We need the biaxial strain in its plane that brings the minimum direct gap of BiSbTe3 (single layer) to 0.960 eV, within 0.006 eV. Runs are made with PBEsol in FLEUR. Runs are possible at -3, -1.5, 0, +1.5 and +3 % only.

At -3 %, the first calculation gives 1.037 eV. Too high on the first run, which used an end setting. The remaining settings all lie on one side. Next: -1.5 %. Result: 1.025 eV. Still short of the target. We continue in the same direction to 0 % and get 1.010 eV. The last step went the right way but not far enough. Next is +3 %, further on. It gives 0.921 eV. By a straight line through the last two results, the target lies at about +1.7 %. Closest setting: +1.5 %. It gives 0.959 eV. This is within the tolerance. The search ends after five runs.